**A target effective electron mass among crystals that contain oxygen**

Which of these 9 crystals that contain oxygen has an effective electron mass of 1.705 mₑ, give or take 0.060 mₑ? We go through them one by one, computing the effective electron mass with BLYP in SIESTA. Earlier calculations provide the band gap for all of the candidates, collected in this table:

```
candidate               band gap (eV)
NaLaHf2O6 (I-42m)                 3.7
Si2GeSnO8 (P1)                    2.6
NaTaO3 (P4/mbm)                   2.2
LaGa2BiO6 (R3)                    2.4
SrLa4PbO8 (Amm2)                  3.1
HfSi3PbO9 (P-6c2)                 3.5
NaLaSn2O6 (I-42m)                 1.0
Ga4GeO8 (C2/m)                    1.5
AlGa2In3Cu6O12 (P-31m)            0.3
```

Among earlier results for crystals that contain oxygen, those with a larger band gap mostly have a larger effective electron mass, so that is what guides the choice here.

1. The first candidate is NaLaSn2O6, with an effective electron mass of 0.248 mₑ.
2. The value is too low. The next choice is therefore HfSi3PbO9, which has a larger band gap of 3.5 eV, and its result is 1.721 mₑ.

This is the one we wanted, and the search ends after two runs.